Which of 11 crystals that contain phosphorus has a minimum direct gap of 0.636 eV, within 0.040 eV? We calculate the minimum direct gap one candidate at a time with r2SCAN+rVV10 in VASP 6.6.1. The crystal structures used here had been relaxed beforehand with PBEsol.

We already have the mean atomic mass for all candidates, as listed below.

```
candidate          mean atomic mass (u)
AlIn4P5 (R3m)                      64.1
GaIn5P6 (P-4m2)                    69.1
InP (wurtzite)                     72.9
AlGa4As4P (I-4m2)                  63.7
Na3As2PI2 (Fmm2)                   62.9
AlIn2P3 (P3m1)                     58.3
AuAsP2Se7 (C2)                     80.6
Y2AsPO8 (I-42d)                    34.3
GaB2PN2 (P3m1)                     25.1
In5As2P3 (Cm)                      81.7
CaCd2SbP (P3m1)                    83.5
```

In earlier results for crystals that contain phosphorus, the ones whose mean atomic mass is higher mostly have a minimum direct gap that is smaller, so the mean atomic mass is a useful guide here. The first candidate is AuAsP2Se7, and its minimum direct gap comes out as 0.890 eV. Being too high, this points towards a higher mean atomic mass. The candidate CaCd2SbP, with a mean atomic mass of 83.5 u, gives 0.151 eV. Too low a value calls for a lower mean atomic mass. The candidate In5As2P3, with 81.7 u, is calculated next and gives 0.649 eV. With that, the crystal we were after is found, after three runs.